Matching a desired formation energy within a set of crystals with the zinc-blende structure

Which of 11 crystals with the zinc-blende structure has a formation energy of 0.553 eV/atom, within 0.060 eV/atom? We answer this by calculating candidates one by one with r2SCAN+D3(BJ) in GPAW 26.7.0.

Earlier calculations provide the volume per atom of each candidate, and we list these values here.

```
candidate  volume per atom (Å³)
CuI                      27.015
CdSe                     28.277
ZnO                      11.645
MgO                      11.802
ZnSe                     22.246
CdS                      24.927
BiI                      51.878
GaSe                     27.932
HgI                      46.367
HgSe                     29.333
MgSe                     25.900
```

In earlier results for crystals with the zinc-blende structure, the volume per atom and the formation energy mostly rise together, those with a larger volume per atom having a higher formation energy. We follow this trend in choosing.

1. Starting with ZnSe, we obtain −0.835 eV/atom.
2. Being below the target, this points to a larger volume per atom, so we try HgI at 46.367 Å³. It yields −0.097 eV/atom.
3. This is too low, so we turn to a crystal with a larger volume per atom: BiI, with 51.878 Å³. It gives 0.528 eV/atom.

This is the crystal we wanted, and the search ended after three runs.